## Finding the biaxial strain in the (0001) plane that gives Ru4SiGe3 (R3) the wanted volume per atom

The question is at which biaxial strain in the (0001) plane the volume per atom of Ru4SiGe3 (R3) reaches 13.47 Å³, within 0.01 Å³. We answer it with SevenNet-0+D3(BJ) calculations in SevenNet. Runs exist for -2.25, -1.5, -0.75 and 0 %. Those are the only settings we can pick from.

So first we try 0 %. That gives 13.67 Å³. The current value is too high. It is known that stretching a crystal usually gives it more volume. Following that, the next setting is −1.5 %, with a result of 13.47 Å³. So the result falls within the tolerance, and the search is finished after two runs.